For WSeS (Cm), the volume per atom depends on the biaxial strain in the (100) plane. The aim is a volume per atom of 18.647 Å³, within 0.050 Å³. We calculate it with PBE+D3(BJ) in VASP 6.6.1. Calculations are available only at the following settings: -1.6, -0.8, 0, +0.8 and +1.6 %.

The first setting is −0.8 %. It gives 18.414 Å³. So far the result is too low. It is known that stretching a crystal usually gives it more volume. The search therefore moves to +0.8 %. The value there is 18.902 Å³. A straight line through the two latest results suggests about −0.04 %. Since 0 % is the nearest setting, we run there. It gives 18.657 Å³. The result is close enough to 18.647 Å³. The search is complete after three runs.